**Searching among crystals of four elements for a chosen minimum direct gap**

Which of 12 crystals of four elements reaches a minimum direct gap of 5.01 eV, within 0.10 eV? To answer this, I computed the minimum direct gap of one candidate at a time with evGW0@PBEsol in VASP. All calculations start from structures that I relaxed previously with r2SCAN.

I list below the mean atomic mass of each candidate, which is known in advance.

```
candidate,structure,mean atomic mass (u)
Sr2ZrTiO6,P4/mmm,41.0
ZrTiPb2O6,P4/mmm,64.9
Si2GeSnO8,Pm,31.3
Ga2InAs2P,Imm2,72.5
Sc2AlInN4,Cm,36.0
Na2BiSbO4,C2,55.1
Ag2BiSbO4,C2,76.3
HfSi2GeO8,Pm,36.3
Ga2BAs2P,Imm2,55.2
HfZnGa2N4,I-42m,54.9
ZnGa2SiN4,I-42m,36.1
AgGeBO4,I-4,36.5
```

For crystals of four elements, previous results indicate that the minimum direct gap is mostly smaller when the mean atomic mass is higher. This guided my selection. I started the search with Ga2BAs2P, whose minimum direct gap came out as 1.33 eV. This is too low, so I turned to a crystal with a lower mean atomic mass: Si2GeSnO8, whose mean atomic mass is 31.3 u. It gave 4.96 eV. This crystal is therefore the one I was looking for.